Here is a search problem. Which of these 14 crystals that contain yttrium has a volume per atom of 25.8 Å³ to within 0.5 Å³? We answer it with SevenNet at the SevenNet-0 level, one candidate after another.

The table below gives the mean atomic mass of each candidate, which is known beforehand.

```
candidate         mean atomic mass (u)
Y2PdPtBi2 (R3m)                    150
YCu (Pnma)                          76
YSc2In2N5 (Imm2)                    48
YAuAs2 (P4/nmm)                    109
Y2Al2SiGe (Amm2)                    55
YMg2 (P6_3/mmc)                     46
LaYGa2O6 (P-3m1)                    46
Y3AlIn2N6 (P3m1)                    51
Sr2YTaO6 (Amm2)                     54
YRu2ReSi2 (Cmmm)                    89
YAl3O6 (R3)                         27
NaY3TeSeS3 (P-6)                    66
Y3Al2InN6 (P3m1)                    43
YScN2 (P3m1)                        40
```

To choose the next candidate, we use a trend from earlier results for crystals that contain yttrium: where the mean atomic mass is higher, the volume per atom is mostly larger too.

Our first calculation is for YAuAs2, and it gives a volume per atom of 20.7 Å³.

Being below the target, the result points to a higher mean atomic mass. For Y2PdPtBi2 (mean atomic mass 150 u), the calculation gave 25.6 Å³.

This crystal meets the target, and we have found it after two runs.